Tuning the heat capacity at 300 K of ScB2 (P6/mmm) through the pressure

The heat capacity at 300 K of ScB2 (P6/mmm) should come to 15.0 J/(K·mol of atoms), within 0.1 J/(K·mol of atoms). I searched for the pressure that does this, using PET-OMAD-S in UPET. The calculations can only be done at 0, 5, 10, 15 and 20 GPa, so those are the values to pick from.

The first run, at 0 GPa, gave 16.5 J/(K·mol of atoms). The value from the first run was too high, and that run already used an extreme setting. So the search can only go one way. 10 GPa comes next and gives 15.7 J/(K·mol of atoms). From the last two runs, a linear estimate gives roughly 18.7 GPa. So I ran 20 GPa, the nearest setting. That gave 15.0 J/(K·mol of atoms). This lies within the tolerance of the target. The search took three runs.